This section determines which biaxial strain in the (10-10) plane brings the volume per atom of TiNb3CN3 (R3m) to 10.24 Å³ within 0.03 Å³, using r2SCAN in VASP. Calculations are available only at -4.5, -3, -1.5 and 0 %.

Beginning at 0 %, the calculation returns 10.62 Å³. So far the value is too high. It is known that stretching a crystal usually gives it more volume. The next run accordingly used -3 % and obtained 10.23 Å³. This satisfies the tolerance around the target 10.24 Å³, and the search concludes after two runs.